The aim is to find the biaxial strain in the (0001) plane at which the volume per atom of Al2PN (R3m) reaches 15.47 Å³, within 0.04 Å³. Calculations with PBE in VASP 6.6.1 are used to answer this. Calculations are available only at the settings -1.5, -0.75, 0, +0.75 and +1.5 %.

At 0 %, the first calculation yields 15.28 Å³.

The value so far is too low. Since stretching a crystal usually gives it more volume, the next run used +1.5 %, which gave 15.65 Å³.

From the last two runs, a linear estimate puts the target at roughly +0.77 %. At +0.75 %, the nearest setting available, the result is 15.47 Å³.

Since this value is within the tolerance of the target value, no further runs are needed.